The biaxial strain in its plane at which GeSnSb4Te8 (single layer) reaches a given film height

The task is to find the biaxial strain in its plane at which GeSnSb4Te8 (single layer) has a film height of 10.468 Å, within 0.020 Å. The runs use LDA in CP2K. The calculations can be done at 0, +1, +2 and +4 % and at no other setting.

Start at 0 %. Result: 10.876 Å. A value that is too high at an end setting leaves one direction open. The search takes that direction. +2 % gives 10.672 Å.

The last two runs define a straight line. It hits the target near +4.0 %. The run at +4 %, the nearest setting, gives 10.469 Å. That meets the tolerance, and the search stops after three runs.